This section describes a search for the strain along [100] under uniaxial stress that brings the band gap of K2Sr3La2O7 (Immm) to 1.85 eV, within a tolerance of 0.01 eV. All runs used optB88-vdW in SIESTA 5.4.2. Only the settings -1.2, 0, +1.2 and +2.4 % are accessible in these calculations.

The search begins at +2.4 %, with a result of 2.02 eV.

Because the first run was made at an extreme setting and its value came out too high, the search can move in one direction only. With +1.2 %, the result is 1.96 eV.

A straight line through the last two runs reaches the target at about -1.0 %. The nearest available setting is -1.2 %, which gives 1.85 eV.

This is within the tolerance, so the search is complete.